The aim of this series of runs is to find the biaxial strain in the (010) plane at which the minimum optical phonon frequency of SnSiO4 (Cmmm) reaches 135 cm⁻¹, within 1 cm⁻¹. Each run is a PBEsol calculation in VASP. Calculations in this data set can be run only at 0, +0.5, +1 and +1.5 %, and no intermediate settings are available.

The search begins at +1 %, where the result is 152 cm⁻¹. The result is too high, but one run cannot show which way the setting should change, so the next calculation is done at 0 %. It gives 135 cm⁻¹. As this lies within the tolerance of the target, the search ended at this point.